The search is for a crystal among 8 crystals that contain tellurium whose bulk modulus is 72.50 GPa within 1.00 GPa. Calculations with MACE-MPA-0 in MACE 0.3.16 are done for one candidate at a time.

Values of mean nearest-neighbour distance known from earlier calculations are listed below for each candidate:

```
candidate    structure  mean nearest-neighbour distance (Å)
LaYCu2Te2O2       P4mm                                2.487
La4Te3SO4           Cm                                2.475
MnCdTe2          P-3m1                                2.962
Ge4TeS3            R3m                                2.495
CoPb2TeSe2        P3m1                                2.782
ZnCdHgTe3         P3m1                                2.784
Mg2ZnBeTe4         R3m                                2.643
WTeO6             P4mm                                1.917
```

Since earlier results for crystals that contain tellurium show that a lower bulk modulus is mostly found together with a larger mean nearest-neighbour distance, the candidates were chosen accordingly.

A first calculation for MnCdTe2 yields 48.24 GPa. As the result is below the target, ZnCdHgTe3 was chosen next for its smaller mean nearest-neighbour distance (2.784 Å). This gives 36.91 GPa. The result for ZnCdHgTe3 moved away from the target, against the rule of thumb, so mean nearest-neighbour distance is evidently not all that matters. The search is continued. To bring the result up, LaYCu2Te2O2 was tried, having a smaller mean nearest-neighbour distance of 2.487 Å. It gives 73.39 GPa. For LaYCu2Te2O2, 73.39 GPa is obtained, close enough to 72.50 GPa, so the search ends after three runs.